Among 10 crystals of four elements, one is sought whose maximum zone-centre phonon frequency without LO shift is 696.2 cm⁻¹ within 20.0 cm⁻¹. Calculations with PET-OMat-S in UPET 0.3.1 are run on one candidate after another.

For guidance, here is the known mean atomic mass of each candidate.

| candidate | structure | mean atomic mass (u) |
|---|---|---|
| GaInCu2O4 | P-3m1 | 47.0 |
| ZnBeTeSe | P3m1 | 70.2 |
| YCr2BiO6 | R3 | 49.8 |
| Nb3Co2NiRu6 | Pmm2 | 88.5 |
| Co3GeSnS2 | R-3m | 61.8 |
| Ga3InAsN3 | P3m1 | 55.1 |
| Co2NiPt4Ir | P4/mmm | 143.6 |
| ErYGaCd | F-43m | 109.6 |
| AlIn2SbAs2 | I-4m2 | 88.0 |
| Zr2HfSnO8 | I-42m | 50.6 |

We can use a trend seen before in crystals of four elements: a higher mean atomic mass mostly comes with a lower maximum zone-centre phonon frequency without LO shift. It points to the next candidate. We start with Nb3Co2NiRu6 and get 220.7 cm⁻¹. The result is too low. We move to GaInCu2O4, whose mean atomic mass is lower at 47.0 u, and get 689.6 cm⁻¹. That fits the target of 696.2 cm⁻¹. The crystal is found after two runs.